Here's a search through 9 crystals of space group I4_1/a that contain oxygen for a band gap of 1.65 eV (tolerance 0.10 eV). Each band gap is an LDA calculation in GPAW, done one candidate at a time.

From earlier calculations we already know the mean nearest-neighbour distance of every candidate:

```
candidate  mean nearest-neighbour distance (Å)
ZrGeO4                                   1.835
CaWO4                                    1.873
CaMoO4                                   1.858
WPbO4                                    1.900
GeSnO4                                   1.833
InAsO4                                   1.795
SbAsO4                                   1.820
BaMoO4                                   1.904
HfTiO4                                   1.881
```

Among crystals of space group I4_1/a that contain oxygen, the earlier data show mean nearest-neighbour distance and band gap mostly rising together: a larger mean nearest-neighbour distance usually means a larger band gap. The choice of candidates follows that.

Starting with WPbO4, the calculated band gap is 2.99 eV. That's too high, so next is a crystal with a smaller mean nearest-neighbour distance: CaMoO4, at 1.858 Å. It gives 3.47 eV. CaMoO4 went in the opposite direction to what the mean nearest-neighbour distance suggested, so the mean nearest-neighbour distance is only a rough guide. Since the result is above the target, I picked a crystal with a smaller mean nearest-neighbour distance, InAsO4 with 1.795 Å, and got 1.65 eV. It's within the tolerance, so this is the one. Total: three runs.